To find, among 10 crystals of space group P3m1, the one with an isotopically pure lattice thermal conductivity at 300 K of 18 W/(m K), within 4 W/(m K), I calculated the candidates one by one using r2SCAN in the unnamed plane-wave code.

The mean atomic mass, which did not need calculating, is given for each candidate in the table below.

```
candidate   mean atomic mass (u)
B3SbAsP                    43.35
ZnCd2S3                    64.40
Si5Ge                      35.51
Ga2SbAs                    84.03
Ga2InSb2P                  88.13
AlGaSbP                    62.36
Al5InN6                    27.81
Al2GaInSb4                 90.69
Al5InP6                    36.30
Al5InAs6                   58.27
```

Since earlier results for crystals of space group P3m1 show that a higher mean atomic mass mostly comes with a lower isotopically pure lattice thermal conductivity at 300 K, I let this guide the choice.

1. The first candidate was Al5InP6, with an isotopically pure lattice thermal conductivity at 300 K of 43 W/(m K).
2. That is too high, so next I took a crystal with a higher mean atomic mass: B3SbAsP, whose mean atomic mass is 43.35 u. It gave 179 W/(m K).
3. The rule of thumb failed for B3SbAsP, whose result lay further from the target, so the mean atomic mass alone does not settle it. The search continued from that point. To bring the value down, the next candidate needed a higher mean atomic mass, so I took Al2GaInSb4 (90.69 u), which gave 17 W/(m K).

That matches 18 W/(m K), so this crystal is the one the search was after.